Goal: a band gap of 0.948 eV, within 0.070 eV. Candidates: 11 crystals of space group P3m1 that contain selenium. Method: LAK in VASP 6.6.1, one candidate per run. The atomic positions and cells were first relaxed with PBEsol.

Each candidate has a known mean atomic mass, as follows:

```
candidate,mean atomic mass (u)
ZnPbSe2,107.6
Zn2SeS,60.4
ZnCd5SeS5,72.2
HgPbSeS,129.7
Hg4TeSe2S,140.0
ZrHfNbSe6,92.9
Hg2SeS,128.1
HgPbSe2,141.4
Cd2SeS,84.0
Zn3Hg3SeS5,86.4
Cd5HgSe6,103.0
```

Earlier results for crystals of space group P3m1 that contain selenium show that a higher mean atomic mass mostly goes with a smaller band gap. This guides the choice.

First candidate: Hg2SeS. Result: 0.000 eV. Below the target. Next candidate: Cd5HgSe6, with a lower mean atomic mass of 103.0 u. Result: 0.908 eV. This is the crystal we wanted. It took two runs.